## Tuning the bulk modulus of CsAlO2 (Fd-3m) by means of the share of O replaced by S

At what share of O replaced by S does the bulk modulus of CsAlO2 (Fd-3m) reach 38 GPa, to within 1 GPa? This is answered with a series of PBE calculations in VASP. Calculations can be carried out only at 25, 50, 75 and 100 %, so any answer is restricted to these settings.

The search begins with a run at 50 %. The result is 53 GPa. The result exceeds the target. To establish the direction, a further run is made at 75 %, returning 44 GPa. Drawing a straight line through the two most recent points suggests about 92 %. The closest setting that can be used is 100 %, yielding 38 GPa. With this value inside the tolerance, the workflow finishes.